At what thickness of a hydrogen-capped film with (110) faces does the minimum direct gap of SiC (zinc blende) come to 2.182 eV? A result within 0.030 eV is accepted, and each run is made with PBE in VASP. The geometries were taken from an earlier relaxation carried out with PBEsol. It is assumed that runs are possible at 6.2, 7.7, 9.2 and 10.8 Å and at no other settings.

A first run is made at 9.2 Å, and a value of 2.017 eV is obtained. As the result lies too low and one run gives no direction, a second calculation is carried out at 6.2 Å. It yields 2.445 eV. As the target lies between the outcomes at 6.2 Å and 9.2 Å, the next run is placed at 7.7 Å. This yields 2.181 eV. Since this lies within the tolerance, no further run is needed.

In the table that follows, the runs are reproduced in the sequence in which they were carried out.

| thickness (Å) | minimum direct gap (eV) |
|---|---|
| 9.2 | 2.017 |
| 6.2 | 2.445 |
| 7.7 | 2.181 |